The task is to find which of 12 crystals of three elements has a minimum direct gap of 3.312 eV, within 0.200 eV. The minimum direct gap is calculated for one candidate at a time, with PBE in VASP.

The formation energy of every candidate is known from earlier calculations. It is listed below.

```
candidate           formation energy (eV/atom)
Ga3In2N5 (R-3m)                           0.18
SiC3O8 (P3m1)                            -1.11
Zn3CdF8 (Pm-3m)                          -2.14
Ga3Sb2P5 (R3m)                           -0.14
Ag2IBr (P4/nmm)                          -0.33
CsMgCl3 (P6_3/mmc)                       -2.00
ScBN2 (P3m1)                             -0.68
Si2Ge3Sn (Pmn2_1)                         0.06
B3BiO6 (C2)                              -2.17
AlGaF6 (R-3)                             -3.06
Y2TiO5 (Cmcm)                            -3.39
MgHfAs2 (I-42d)                          -0.50
```

Earlier results for crystals of three elements show a trend. Those with a higher formation energy mostly have a smaller minimum direct gap. This guides the choice. The rule applies only to crystals of three elements. A first calculation for Si2Ge3Sn gives 0.239 eV. The result is too low. Next comes Zn3CdF8, with a lower formation energy of -2.14 eV/atom. Its value is 3.127 eV. The match is found. The search ends here, after two runs.